This search looks for the thickness of a film with (10-10) faces that brings the mean nearest-neighbour distance of Hf2InC (P6_3/mmc) to 2.416 Å, to within 0.002 Å, using MACE-MPA-0 in MACE. Because runs can only be performed at 5.8, 8.6, 11.5 and 14.4 Å, the question comes down to choosing among these settings.

To begin with, a run at 8.6 Å gives 2.434 Å. Since the value is too high and the direction is not yet known, a second run is made at 11.5 Å. It yields 2.446 Å. The step took the value further from the target. Trying the other side, at 5.8 Å, gives 2.415 Å. That falls inside the tolerance, which brings the search to a close.